Searching over the share of F replaced by Cl for a wanted mean nearest-neighbour distance of AlF3 (ReO3 type)

For AlF3 (ReO3 type), we want to find the share of F replaced by Cl at which the mean nearest-neighbour distance comes to 1.8643 Å, within 0.0300 Å. We answer this with calculations using SevenNet-l3i5 in SevenNet 0.13.0. To answer this, we work with a short list of settings: 0, 16.7, 50, 83.3 and 100 %. No other settings can be used for the runs.

To start, we run the calculation at 83.3 %. It gives 2.1760 Å. So far the value is too high. To learn which way to move, we need a second point, and we take it at 50 %. The result is 2.0170 Å.

A linear estimate from the last two runs puts the target at about 18 %. The nearest setting we can use is 16.7 %, which gives 1.8826 Å. Because this is within the tolerance, the search is finished after three runs.

The table below lists every run described above, in the order in which it was made.

| share replaced (%) | mean nearest-neighbour distance (Å) |
|---|---|
| 83.3 | 2.1760 |
| 50 | 2.0170 |
| 16.7 | 1.8826 |